Matching a target degree of spin polarisation near the Fermi level within crystals of three elements

The target is a degree of spin polarisation near the Fermi level of 48 %, within 3 %, among 9 crystals of three elements. We evaluate the candidates singly with rVV10 in VASP. We take the crystal structures as relaxed with PBE and do not relax them again.

We start from the mean atomic mass, which the table gives for each candidate.

```
candidate	structure	mean atomic mass (u)
MnPtO4	Cmmm	52
LaMnSi	P4/nmm	74
Mn2FeGe	Ama2	60
Sr2Co2O5	P4/mmm	41
Mn3Co3Pt2	P4mm	91
Sr2Fe2O5	P4/mmm	41
Fe4Co3Ni	I4/mmm	57
Co3Ni2Pd2	R3m	72
Sr2Ni2O5	P4/mmm	41
```

The choice follows a trend in earlier results for crystals of three elements: a higher mean atomic mass usually comes with a lower degree of spin polarisation near the Fermi level.

The search starts with Sr2Fe2O5 and yields 74 %. Too high. The next candidate, Fe4Co3Ni, has a higher mean atomic mass (57 u) and yields 73 %. Since the value lies above the target, we choose a higher mean atomic mass and calculate LaMnSi (74 u), which gives 58 %. A linear estimate from the last two results suggests a mean atomic mass of about 85 u. Among those left, Mn3Co3Pt2 is closest with 91 u. Its result is 28 %. The screening stops at this point. For the target of 48 %, the results so far and the guiding rule call for a mean atomic mass between 74 u and 91 u. None of the candidates still untried lies in that interval. Of the crystals computed, LaMnSi comes closest, with 58 %.